Task for RbLaCuO3 (Imm2): tune the pressure until the lattice parameter b hits 4.0502 Å, within 0.0060 Å. All runs use PW91 in SIESTA. We can run the calculations only at 0, 2, 4, 6 and 8 GPa.

At 0 GPa the calculation returns 4.1254 Å. The value so far is too high. Since pressure usually shortens the lattice parameters, the next run moves to 4 GPa, which gives 4.0515 Å. That is within the tolerance. The search takes two runs in total.